**Which strain along [110] under uniaxial stress gives TeO2 (P4_12_12) the band gap we want?**

The task is to find the strain along [110] under uniaxial stress at which TeO2 (P4_12_12) has a band gap of 3.91 eV, within 0.01 eV, using HSE06@PBE calculations in GPAW. The atoms sit where a prior relaxation with PBEsol placed them. Runs are possible at -3.6, -2.4, -1.2 and 0 %, and at no other settings.

The search opens at -3.6 %, with a result of 3.84 eV. With the first run at a limit of the range and its value too low, the remaining candidates all lie on one side. Trying -1.2 % next gives 3.96 eV. The last two points, joined by a straight line, suggest about -2.2 %. Taking the nearest setting, -2.4 %, the result is 3.90 eV. With that, the target of 3.91 eV is met within the tolerance after three runs.